The question here is which of the 10 crystals that contain nitrogen comes to a minimum direct gap of 4.4 eV, to within 0.1 eV. Calculations are done one candidate at a time, with PBE+D4 in CP2K 2026.2. Structures were taken as relaxed with PBE prior to the calculations reported here. The table below gives the known mean atomic mass for every candidate.

```
candidate           mean atomic mass (u)
Si3N4 (P6_3/m)                      20.0
Ga3AlN4 (R-3m)                      36.5
AlN (wurtzite)                      20.5
Si3N4 (Fd-3m)                       20.0
Al2GaN3 (Cm)                        27.6
MgZnSi2N4 (Pc)                      25.2
Si3N4 (I-43d)                       20.0
Mg2Zn2Si4P3N5 (P1)                  28.4
Al2Ga5InN8 (Cm)                     39.3
AlGa5N6 (R3)                        38.3
```

Among crystals that contain nitrogen, a higher mean atomic mass has mostly gone with a smaller minimum direct gap in earlier results. The search used this as a guide. Starting with AlN, the calculated minimum direct gap is 4.1 eV. With the result too low, the next choice is Si3N4 (P6_3/m), which has a lower mean atomic mass (20.0 u). The calculation gives 4.4 eV. The result lies within the tolerance, which makes this the crystal being looked for.